Looking through crystals of space group C2 for a given band gap

The question is which of 13 crystals of space group C2 has a band gap of 6.3 eV, within 0.2 eV. I calculated the band gap for one candidate at a time, with revPBE in GPAW. The geometries come from an earlier relaxation with PBE. That is not the method behind the values here. Below is the mean atomic mass of each candidate, known before the search.

| candidate | mean atomic mass (u) |
|---|---|
| GaTlTeSe | 120.2 |
| GaInTeSe | 97.8 |
| SiCO4 | 17.3 |
| AlFeN2O8 | 19.9 |
| Li2TaNbO6 | 38.4 |
| SiGe3O8 | 31.2 |
| GaHgTeSe | 119.2 |
| Si3GeO8 | 23.7 |
| Hg5Te3Se2 | 154.4 |
| Al8Cu2PtRu | 53.3 |
| Na2TaNbO6 | 41.6 |
| Ga6SbAs2P3 | 65.2 |
| HfTiSi3Ge | 63.9 |

I went by a trend seen in earlier results for crystals of space group C2. Those with a higher mean atomic mass mostly have a smaller band gap.

I started with SiGe3O8, which gives 3.8 eV. This falls short. SiCO4 has a lower mean atomic mass, 17.3 u, so I tried it next. It gives 6.3 eV. That settles it, after two runs in total.